Band gap of Sc5InN6 (C2/m) as a function of share of Sc replaced by Al

A target band gap of 2.424 eV, with a tolerance of 0.100 eV, is set for Sc5InN6 (C2/m). The required share of Sc replaced by Al is located by calculations with vdW-DF-cx in SIESTA. The available settings are limited to 0, 20, 60, 80 and 100 %.

The initial calculation is performed at 0 % and yields 0.630 eV.
60 % was chosen next and gave 1.592 eV. It was selected because the first run, made at an extreme setting, gave a value that was too low, which leaves only the settings on one side.
The change was in the right direction but too small. A further step to 100 % is made and gives 3.234 eV.
A straight-line estimate through the last two points gives about 80 %. The nearest available setting is 80 %, and it yields 2.413 eV.
The target of 2.424 eV is thereby met within the tolerance. No further runs are needed.